# Screening films that contain copper by work function

The task is to find which of 14 films that contain copper has a work function of 4.39 eV, within 0.04 eV. The work function is calculated with PBEsol in GPAW, one candidate at a time.

For each candidate, the mean nearest-neighbour distance is already known from previous calculations, and the table below gathers them.

| candidate | crystal structure | film | mean nearest-neighbour distance (Å) |
|---|---|---|---|
| AlCoCu(110) | half-Heusler | 3.9 Å | 2.366 |
| AlCu(110) | – | 14 Å, Al at the surface | 2.559 |
| SrCu2O3(100) | Pmmn | 3.9 Å | 1.942 |
| CuAuSn(001) | I4/mmm | 6.4 Å | 2.718 |
| CuTe2I(100) | P2_1/c | 7.9 Å | 2.525 |
| In4Cu(110) | Ccce | 5.4 Å | 2.643 |
| CoCu2(111) | fluorite | 15.6 Å | 2.331 |
| CrCuS2(11-20) | R3m | 3.5 Å | 2.221 |
| CoCuTe4(001) | P2_1/c | 9.5 Å | 2.513 |
| CuIr(110) | P4/mmm | 7.5 Å | 2.584 |
| Al3Cu(10-10) | P-3m1 | 7.2 Å | 2.547 |
| Al3NiCu(11-20) | P3m1 | 4.1 Å | 2.424 |
| Al6CuRu2(100) | C2/m | 8.4 Å | 2.560 |
| Ca2Cu(010) | Pnma | 8.3 Å | 2.747 |

Earlier results for films that contain copper show that those with a larger mean nearest-neighbour distance mostly have a smaller work function. This guides the choice of the next candidate. Starting with CrCuS2(11-20), we find a work function of 4.81 eV. Too high. Following the rule of thumb, we choose AlCoCu(110), whose mean nearest-neighbour distance of 2.366 Å is larger, and find 4.41 eV. The result meets the target of 4.39 eV within the tolerance, and this crystal is the one sought.